## A search of crystals of two elements for a given maximum zone-centre phonon frequency without LO shift

Out of 15 crystals of two elements we seek one whose maximum zone-centre phonon frequency without LO shift is 259 cm⁻¹ to within 20 cm⁻¹, computing the maximum zone-centre phonon frequency without LO shift for one candidate at a time with LDA in SIESTA 5.4.2. Earlier calculations give the mean nearest-neighbour distance for every candidate, as the following table shows.

```
candidate	structure	mean nearest-neighbour distance (Å)
SrCl2	fluorite	2.9366
AlN	rock salt	2.0079
Zn2Si	antifluorite	2.4894
SnS2	CdI2 type	2.5870
TaP	WC type	2.5017
YMg	CsCl type	3.2090
NiCu7	C2/m	2.4650
CuPt	R-3m	2.6122
NbC	rock salt	2.2166
GeSn	rock salt	2.8516
BAs	P-6m2	1.9460
TiCu	P4/nmm	2.5310
AuW	CsCl type	2.7529
TaSi	Cmmm	2.5607
CuAg	Pmmn	2.6127
```

For crystals of two elements, earlier results suggest that the mean nearest-neighbour distance and the maximum zone-centre phonon frequency without LO shift mostly move in opposite directions. Candidates with a larger mean nearest-neighbour distance are therefore expected to have a lower maximum zone-centre phonon frequency without LO shift.

NiCu7 is calculated first, and its maximum zone-centre phonon frequency without LO shift is 297 cm⁻¹. The result lies above the target, which points to a larger mean nearest-neighbour distance. The next candidate is TiCu, with 2.5310 Å, and it gives 320 cm⁻¹. This runs against the rule of thumb: the result for TiCu lies further from the target. The mean nearest-neighbour distance is therefore not the only thing that matters, and the search proceeds. Because the last result exceeds the target, CuAg is taken next for its larger mean nearest-neighbour distance of 2.6127 Å. Its result is 235 cm⁻¹. The straight line through the two latest results reaches the target at a mean nearest-neighbour distance near 2.5896 Å, so SnS2, at 2.5870 Å the nearest remaining choice, is calculated next. It gives 334 cm⁻¹. Since the value is too high, the next crystal should have a larger mean nearest-neighbour distance. The choice is CuPt, at 2.6122 Å, and it yields 260 cm⁻¹. This value satisfies the tolerance, and the search among the crystals stops with this one.